### Locating a crystal with a set band gap among crystals that contain aluminium

Among 9 crystals that contain aluminium, a band gap of 1.6 eV, within 0.2 eV, is sought. Each candidate is calculated in turn with HSEsol in the unnamed plane-wave code. Structures were relaxed beforehand with rVV10. Each candidate is listed with its known mean atomic mass:

| candidate | mean atomic mass (u) |
|---|---|
| AlBP2 (P3m1) | 24.93 |
| AlB2N3 (Amm2) | 15.10 |
| Al2B2SbN3 (P-6m2) | 29.92 |
| AlB5N6 (P-6m2) | 13.76 |
| Al2B2PN3 (P-6m2) | 18.57 |
| AlB2N3 (C2/m) | 15.10 |
| Al2B2AsN3 (P-6m2) | 24.07 |
| Al2B2P3N (P-6m2) | 22.81 |
| AlBP2 (P-6m2) | 24.93 |

Within crystals that contain aluminium, earlier results show mean atomic mass and band gap mostly moving in opposite directions, a higher mean atomic mass with a smaller band gap. This guides the search.

Starting with AlB2N3 (Amm2) gives a band gap of 3.8 eV. The value lies above the target, so Al2B2P3N is chosen for its higher mean atomic mass, 22.81 u. It yields 1.6 eV. That is close enough to the target, and this crystal is the one looked for.